The question considered here is which strain along [0001] under uniaxial stress brings the maximum zone-centre phonon frequency without LO shift of AuSn (NiAs type) to 162.2 cm⁻¹, to within 0.9 cm⁻¹. It is answered by calculations in the unnamed plane-wave code with HSE06. Runs were possible at -1, -0.5, 0, +0.5 and +1 % only, and the discussion below is confined to these settings.

The first calculation, at 0 %, gives 153.5 cm⁻¹. The result is too low. Since one run alone does not indicate the direction in which to proceed, a further calculation follows at −0.5 %, which yields 157.9 cm⁻¹.

A straight line through the last two results reaches the target at about −0.99 %. The nearest available setting is −1 %, which gives 162.3 cm⁻¹. This lies within the tolerance, and the search therefore ends after three runs.